Runs with SevenNet-0 in SevenNet are used to determine the pressure at which KLiTa2O6 (R32) has a lattice parameter a of 5.509 Å, within 0.006 Å. Calculations are available only at 0, 2, 4 and 8 GPa.

The initial calculation, at 0 GPa, returns 5.555 Å.

At this stage the result is too high. It is known that pressure usually shortens the lattice parameters, so the search moved to 2 GPa, which gave 5.521 Å.

This moved towards the target but fell short. A run further on, at 4 GPa, gives 5.491 Å.

The search ends without a match. Settings 2 GPa and 4 GPa are neighbours whose results bracket 5.509 Å, yet both fall outside the tolerance. Of the two, 2 GPa comes closest at 5.521 Å. Linear interpolation puts the target at roughly 2.8 GPa.